The aim here is to find the strain along [11-20] under uniaxial stress at which the volume per atom of GaInSeS (R3m) reaches 25.39 Å³, within 0.04 Å³. This is done with calculations using r2SCAN+D3(BJ) in VASP 6.6.1. No settings other than -3, -1.5, 0, +1.5 and +3 % can be used in the calculations.

At −1.5 %, the first calculation gives 25.21 Å³. The current result is too low. From physics it is known that stretching a crystal usually gives it more volume. Following this, the next run used +1.5 % and gave 25.56 Å³.

Drawing a straight line through the last two results puts the target at about 0.0 %. The closest available setting is 0 %, and there the value is 25.39 Å³. The result is within the tolerance, so the search is complete after three runs.

The table below lists all the runs described above, in the order in which they were made.

| strain (%) | volume per atom (Å³) |
|---|---|
| −1.5 | 25.21 |
| 1.5 | 25.56 |
| 0 | 25.39 |